This search looks among 12 crystals of space group R-3m for a band gap of 4.715 eV, within 0.200 eV, calculating one candidate at a time with rev-vdW-DF2 in CP2K. The crystal structures had been relaxed with r2SCAN before these calculations.

For every candidate, the mean atomic mass is known in advance:

```
candidate	mean atomic mass (u)
Li5Cl2F3	16
NaAsF4	29
NaSbF4	37
NaPF4	22
CaLiMg3B3N6	17
Ga4Cl7	48
Hf4WSi5	104
Ca6MgTl	59
TaW6Mo	172
Hf3C2	112
Zr3Nb2N5	53
NaBiF4	51
```

In earlier results for crystals of space group R-3m, crystals with a higher mean atomic mass mostly show a smaller band gap, and the candidates are chosen accordingly.

First, Hf3C2 is calculated, giving 0.000 eV. Too low. Next comes Li5Cl2F3, whose mean atomic mass is lower at 16 u, and it gives 4.612 eV. That value lies within the tolerance, and the search among crystals ends here after two runs.